# Ru (hcp): lattice parameter c against pressure

At what pressure does the lattice parameter c of Ru (hcp) reach 4.2829 Å, within 0.0005 Å? To be settled by EAM calculations in LAMMPS. The available settings are 0, 1.5, 3 and 4.5 GPa. No runs are possible between or beyond them.

Starting at 0 GPa gives 4.2877 Å. As the value is too high and pressure usually shortens the lattice parameters, the search moves to 3 GPa. This gives 4.2794 Å. The last two runs, joined by a straight line, meet the target at roughly 1.7 GPa. Using 1.5 GPa, the nearest available, gives 4.2828 Å. That meets the target of 4.2829 Å within tolerance. No further runs needed.